Screening crystals of space group P-3 for a target minimum direct gap

We search 10 crystals of space group P-3 for one with a minimum direct gap of 6.16 eV within 0.20 eV, calculating minimum direct gap with HSE06@PBE in GPAW 26.7.0 for one candidate at a time. Geometries were taken from a preceding PBEsol relaxation.

Prior values of mean atomic mass for every candidate are given in the table below.

| candidate | mean atomic mass (u) |
|---|---|
| Ba3P6N8O6 | 35.04 |
| Mg4Ta2O9 | 40.21 |
| BaAl2Si2O8 | 28.88 |
| Tl2SnAs2S6 | 79.06 |
| BaGa2Si2O8 | 35.46 |
| CsSbP2O8 | 37.05 |
| K2SnAs2S6 | 49.01 |
| K2TeO3 | 42.30 |
| Na2SnAs2S6 | 46.08 |
| K2SnF6 | 34.54 |

Candidates are ordered using a trend found earlier for crystals of space group P-3, in which a higher mean atomic mass mostly goes with a smaller minimum direct gap.

Initial candidate: BaAl2Si2O8, with 6.90 eV. This is above the target, so the next candidate has a higher mean atomic mass: K2SnF6, with a mean atomic mass of 34.54 u. It gives 7.73 eV. The value for K2SnF6 does not follow the expected dependence on mean atomic mass. The search proceeds with the remaining candidates. Since the result is too high, the next candidate has a higher mean atomic mass. Na2SnAs2S6, with 46.08 u, gives 2.30 eV. A linear estimate in mean atomic mass gives about 37.88 u. The best match left is CsSbP2O8 (37.05 u), with 5.20 eV. Linear estimate: mean atomic mass of about 34.06 u. Among the remaining candidates, Ba3P6N8O6 (35.04 u) is nearest and yields 6.07 eV. The crystal therefore matches the target of 6.16 eV within tolerance, after five runs.